The search covers 13 films that contain oxygen. Electron affinity is calculated successively with vdW-DF2 in SIESTA until a value within 0.2 eV of 4.1 eV is found. Input structures: relaxed with PBEsol.

For each candidate, the band gap from earlier calculations is listed below.

| candidate | crystal structure | film | band gap (eV) |
|---|---|---|---|
| Mg2SiGeO6(100) | – | 10 Å, Ge at the surface | 2.577 |
| In2Ge2O7(110) | C2/m | 10.5 Å | 1.441 |
| ZrHfO4(001) | P2_1/c | 5.4 Å | 3.351 |
| Mg5ZnO6(100) | C2/m | 19.0 Å | 3.504 |
| ZnCd2HgO4(11-20) | P3m1 | 6.9 Å | 0.810 |
| In2O3(001) | C2/m | 13.2 Å | 0.689 |
| Mg2TiSiO6(100) | – | 10 Å, Ti at the surface | 3.031 |
| Mg2SiSnO6(100) | – | 10 Å, Sn at the surface | 2.333 |
| InGaZnO4(11-20) | R3m | 5.0 Å | 1.126 |
| MgGeO3(001) | C2/c | 7.6 Å | 1.635 |
| Sc2O3(0001) | R-3c | 4.7 Å | 2.333 |
| CdSnO3(0001) | R-3 | 15.0 Å | 1.442 |
| CaCdS2O8(010) | Amm2 | 10.4 Å | 3.579 |

Among films that contain oxygen, a larger band gap has mostly gone with a smaller electron affinity in earlier results, and the search uses this. Candidate 1: Mg2SiSnO6(100), result 4.4 eV. Since the value is above the target, Mg2SiGeO6(100) is chosen for its larger band gap (2.577 eV). Result: 4.4 eV. Too high. Next candidate with a larger band gap: Mg2TiSiO6(100) (3.031 eV), result 4.0 eV. The crystal sought has been found, after three runs.